# Screening crystals of space group R-3 that contain oxygen by reflectance at 589 nm

We look among 8 crystals of space group R-3 that contain oxygen for one whose reflectance at 589 nm is 24 %, to within 1 %. Each candidate is calculated separately with HSE06 in VASP 6.6.1. From earlier calculations, the band gap of each candidate is already known:

```
candidate,band gap (eV)
Ba2BiSbO6,2.885
MgSiO3,8.195
La2AlGaO6,5.940
La2ScAlO6,6.195
VAuO3,1.575
VAgO3,2.857
LiVO3,4.173
VCuO3,1.693
```

Among crystals of space group R-3 that contain oxygen, a larger band gap has mostly gone with a lower reflectance at 589 nm in earlier results, so the search uses that.

First candidate: Ba2BiSbO6. Its reflectance at 589 nm comes out at 13 %. Too low. So next a crystal with a smaller band gap: VAuO3, whose band gap is 1.575 eV. It gives 25 %. That settles it. This crystal is the one looked for.